Selecting from crystals that contain scandium a crystal with a wanted band gap

Find, among 15 crystals that contain scandium, one with a band gap of 1.8 eV within 0.2 eV. Each candidate is calculated in turn with r2SCAN in VASP. Below, formation energy for each candidate, taken from earlier calculations.

| candidate | structure | formation energy (eV/atom) |
|---|---|---|
| YSc2InN4 | P2/m | -1.5562 |
| Sc3B5As8 | Pm | -0.2392 |
| Sc4AlIn2N7 | I4mm | -1.3736 |
| ScTa2AlO8 | P2 | -3.3524 |
| Y2ScInN4 | Cm | -1.5152 |
| ScAuO2 | R-3m | -2.4604 |
| ScAl2GaP4 | P4/mmm | -0.5537 |
| ScAlO3 | Imma | -3.5405 |
| YScIn4N6 | Cm | -0.6952 |
| ScAl2InN4 | I-4m2 | -1.1205 |
| ScAlN2 | P-6m2 | -1.6485 |
| ScAlO3 | Cm | -3.4783 |
| LaSc2AlN4 | I-4m2 | -1.4170 |
| ScBN2 | P3m1 | -0.8443 |
| Sc3AuRu2 | P4/mmm | -0.7647 |

For crystals that contain scandium, earlier results show that those with a higher formation energy mostly have a smaller band gap, so the choice follows formation energy.

1. The first candidate is ScBN2, with a band gap of 2.5 eV.
2. To bring the value down, we choose a higher formation energy. Sc3B5As8 has -0.2392 eV/atom and gives 0.0 eV.
3. The last two results, on a straight line, meet the target at a formation energy of about -0.6749 eV/atom. Nearest among those left: YScIn4N6, -0.6952 eV/atom, giving 1.7 eV.

The search ends here: this crystal is the one sought, after three runs.